Tuning the heat capacity at 300 K of HgTe (zinc blende) by share of Hg replaced by Be

Goal: a heat capacity at 300 K of 22.1 J/(K·mol of atoms) (within 0.2 J/(K·mol of atoms)) for HgTe (zinc blende), reached by changing the share of Hg replaced by Be. Calculations were done with PBEsol in VASP 6.6.1. The possible settings were 0, 25, 75 and 100 %, and runs were restricted to these.

We started at 0 %, which gave 24.6 J/(K·mol of atoms). After the first run at the end of the range gave too high a value, the only settings left were on one side of it. We ran 25 % next. The result was 23.8 J/(K·mol of atoms). A straight line through the last two runs reached the target at about 78 %. The nearest available setting was 75 %, which gave 22.1 J/(K·mol of atoms). This was within the tolerance, so the search ended after three runs.